For RhRu3 (Cu3Au type), which biaxial strain in the (110) plane gives a Fermi velocity of 6.3 ×10⁵ m/s? A result within 0.1 ×10⁵ m/s counts. We find out with PBEsol+SOC in FLEUR. The crystal structures were relaxed beforehand with a different method, PBEsol. Only a fixed set of settings can be run: 0, +1, +2 and +3 %.

First run: at +1 %, we get 6.1 ×10⁵ m/s. This is below the target. One point alone shows no direction, so we add a run at 0 %. It gives 6.3 ×10⁵ m/s. This is close enough to the target of 6.3 ×10⁵ m/s, and we stop after two runs.